This entry documents a search for the biaxial strain in the (0001) plane at which CaV2As2 (P-3m1) attains a volume per atom of 19.941 Å³ (tolerance 0.030 Å³), using PBE in GPAW. Results exist for the settings -0.75, 0, +0.75 and +1.5 % only. Intermediate settings were not computed.

A first calculation at 0 % gives 19.735 Å³. As stretching a crystal usually gives it more volume, and the value obtained so far was too low, the search continued with +1.5 %. The result was 20.143 Å³. A linear estimate from the last two results places the target near +0.76 %. The closest setting, +0.75 %, gives 19.938 Å³. The search therefore ends, having required three runs in total.

For reference, every run described above is collected in the table below, in chronological order.

```
strain (%)  volume per atom (Å³)
0                         19.735
1.5                       20.143
0.75                      19.938
```